Which number of layers brings the band gap of CdCl2 (R-3m) to 3.96 eV, give or take 0.02 eV? The answer comes from PBE+D3(BJ) calculations in Quantum ESPRESSO 7.5. Results are available for 1, 2, 3 and 5 layers, and nowhere in between.

First, at 5 layers: 3.55 eV. A first run at the edge of the range gave a value that was too low. Because settings remain on one side only, 2 layers is tried next. It gives 3.75 eV. The change went the right way and fell short, so the search continues to 1 layer, where the result is 3.95 eV. This is within the tolerance, so the search ends here.